### Finding the pressure that gives NaInO2 (R-3m) a chosen volume per atom

At which pressure does the volume per atom of NaInO2 (R-3m) come to 11.88 Å³? The tolerance is 0.10 Å³. To answer this, I ran PBE calculations in SIESTA. The calculations can only be done at 0, 5, 10 and 20 GPa.

The first calculation is at 0 GPa. The result is 13.08 Å³.
So far the result is too high. Since pressure lowers the volume per atom, the next setting should be 10 GPa. The run with 10 GPa gives 11.94 Å³.
This meets the target of 11.88 Å³. The answer is 10 GPa, with 11.94 Å³. It took two runs in total.